### A search among carbon-doped crystals for a given maximum gap near the Fermi level

This search looks among 8 carbon-doped crystals for one with a maximum gap near the Fermi level of 6.3 eV, within 0.1 eV. Candidates are calculated one by one with r2SCAN in the unnamed plane-wave code. Earlier calculations give the distance to the site's neighbours of each candidate. The table lists these values.

| candidate | crystal structure | defect | mean distance to neighbours (Å) |
|---|---|---|---|
| GaN | zinc blende | C-doped, cell of 32 atoms | 1.953 |
| AlGa3P2N2 | Cm | C-doped, cell of 32 atoms | 1.989 |
| AlGa4InN6 | Cm | C-doped, cell of 36 atoms | 2.001 |
| Li4HN | I4_1/a | C-doped, cell of 24 atoms | 2.151 |
| ScAlGa2In2N6 | Cm | C-doped, cell of 36 atoms | 2.147 |
| SiO2 | P4_12_12 | C-doped, cell of 48 atoms | 1.391 |
| YSc2In2N5 | Imm2 | C-doped, cell of 30 atoms | 2.339 |
| ZrP2S6 | P4_2/m | C-doped, cell of 36 atoms | 1.829 |

Among carbon-doped crystals, a larger distance to the site's neighbours mostly goes with a smaller maximum gap near the Fermi level. This follows from earlier results and guides the search.

The first candidate is C-doped AlGa3P2N2. Its maximum gap near the Fermi level comes out at 0.6 eV. This is under the target. Next is C-doped SiO2, with a smaller distance to the site's neighbours of 1.391 Å. The result is 6.3 eV. This matches the target of 6.3 eV. The search stops with this crystal.